Goal: a Fermi velocity of 6.84 ×10⁵ m/s for MnInPd2 (Heusler), within 0.05 ×10⁵ m/s, set by biaxial strain in the (001) plane. All runs are PBEsol calculations in the unnamed plane-wave code. Permitted settings for the runs are 0, +1, +2 and +3 %. Intermediate values are not available.

The search begins at +2 %, with a result of 6.44 ×10⁵ m/s. This is too low, and one run does not show which direction raises it. A second run at +3 % gives 6.04 ×10⁵ m/s. A linear estimate from the last two runs puts the target at about +1.0 %. The run at +1 %, the closest setting, gives 6.87 ×10⁵ m/s. With this result inside the tolerance, the search ends. It took three runs.